### Finding the pressure that gives Al4C3 (R-3m) a chosen lattice parameter c

The goal here is to find the pressure at which Al4C3 (R-3m) has a lattice parameter c of 24.5826 Å, within 0.0200 Å. We answer this with LDA, using CP2K. The set of allowed settings is limited to 0, 2, 4 and 8 GPa.

As a starting point, we take 0 GPa. The result is 24.6788 Å. At this point the value is too high. It is known that pressure usually shortens the lattice parameters, so the search moves to 2 GPa. The result there is 24.5807 Å. This is within the tolerance, so the search ends after two runs.